GaAs (zinc blende): the biaxial strain in the (001) plane needed for a wanted density

The aim is to find the biaxial strain in the (001) plane at which GaAs (zinc blende) has a density of 5.200 g/cm³, to within 0.010 g/cm³. I use PBEsol in Quantum ESPRESSO 7.5. Runs are available at 0, +1.5, +3 and +4.5 % and at no other settings.

Run one, at +4.5 %: 5.057 g/cm³. So far the result is too low. Because stretching a crystal usually lowers its density, the next run used +3 %. It gives 5.126 g/cm³.

A straight line through the last two runs reaches the target at about +1.4 %. The nearest available setting is +1.5 %, which gives 5.206 g/cm³. It matches the target of 5.200 g/cm³ within the tolerance. Search complete.

I summarise all of these runs in the following table, in the order made.

```
strain (%),density (g/cm³)
4.5,5.057
3,5.126
1.5,5.206
```